At what biaxial strain in the (10-10) plane does the strain normal to the plane of Zn4CdS5 (R3m) reach −1.2 %, within 0.2 %? We answer this with calculations using PBEsol in VASP. Only the following settings are available for runs: -2.4, -1.2, +1.2 and +2.4 %.

The first run, at −2.4 %, gives 2.3 %.

Our current result is too high. We know that a crystal that is stretched in a plane usually gets thinner across it, and this tells us to move to +1.2 %. There the value is −1.1 %.

Since this is within the tolerance, the search is finished after two runs.